## Search over biaxial strain in the (001) plane for a wanted band gap of AlSb (zinc blende)

Calculations with PBEsol in FLEUR were used to find the biaxial strain in the (001) plane at which AlSb (zinc blende) has a band gap of 1.011 eV, within 0.010 eV. No runs can be made at settings other than 0, +0.5, +1 and +1.5 %.

A first run was made at 0 % and gave 1.137 eV. Since the first run already used an extreme setting and its value came out too high, the search could only continue in one direction. The next run was made at +0.5 %, which gave 1.076 eV. By a linear estimate through the last two runs, about +1.03 % would be needed. At +1 %, the nearest setting available, 1.007 eV was obtained. The tolerance is met by this value, so the search was concluded.